# Selecting from crystals of space group C2/c that contain oxygen by maximum atomic spin moment

The task: find one of 10 crystals of space group C2/c that contain oxygen whose maximum atomic spin moment is 4.316 μB, within 0.100 μB. We calculate candidates one by one with r2SCAN in VASP. For each candidate, earlier calculations provide the mean nearest-neighbour distance. We list these values below.

\begin{tabular}{lr}
\hline
candidate & mean nearest-neighbour distance (Å) \\
\hline
CaFeSi2O6 & 1.73 \\
LuTiSi2O7 & 1.72 \\
CuSi2SnO6 & 1.70 \\
CaCoSi2O6 & 1.73 \\
FeSbO2F2 & 1.96 \\
NaFeSn2O6 & 2.02 \\
Sr2MnO3 & 2.16 \\
FeH2SO5 & 1.37 \\
Mn2CrO4 & 1.95 \\
NbVO4 & 1.94 \\
\hline
\end{tabular}

Among crystals of space group C2/c that contain oxygen, a larger mean nearest-neighbour distance mostly goes with a larger maximum atomic spin moment, as earlier results show. This guides our next pick.

We start with NbVO4. The result is 1.766 μB.

The result lies below the target. The next candidate needs a larger mean nearest-neighbour distance. We take Sr2MnO3 (2.16 Å) and get 4.275 μB.

This crystal fits the target of 4.316 μB. We end the search here.